Which of 13 crystals of space group P6_3/mmc has an elastic constant C13 of 55 GPa, within 5 GPa, is determined with PET-MAD-S 1.6 in UPET, the elastic constant C13 being calculated for one candidate at a time.

Values of the mean nearest-neighbour distance, obtained in earlier calculations, are given for each candidate in the following table.

| candidate | mean nearest-neighbour distance (Å) |
|---|---|
| AlW3C2 | 2.2306 |
| ThCd3 | 3.1498 |
| Ag | 2.9085 |
| Cs2Se | 3.6230 |
| V4SiC3 | 2.0990 |
| Zr2RuC | 2.4350 |
| Hf2SN2 | 2.2512 |
| AlInS3 | 2.4312 |
| BaIn2P2 | 2.7708 |
| CdCuSi | 2.5270 |
| BaZrS3 | 2.7402 |
| GaInO3 | 1.9883 |
| MoB2 | 1.9377 |

The choice is guided by earlier results for crystals of space group P6_3/mmc, in which those with a larger mean nearest-neighbour distance mostly have a lower elastic constant C13.

AlW3C2 is calculated first and yields 189 GPa. Too high a value is obtained, so the search moves to a larger mean nearest-neighbour distance. For Cs2Se, with 3.6230 Å, the result is 7 GPa. A mean nearest-neighbour distance of about 3.2558 Å is estimated for the target by a straight line through the last two points. ThCd3, with 3.1498 Å, comes nearest and yields 57 GPa. The target value of 55 GPa is reached with this crystal, after three runs in total.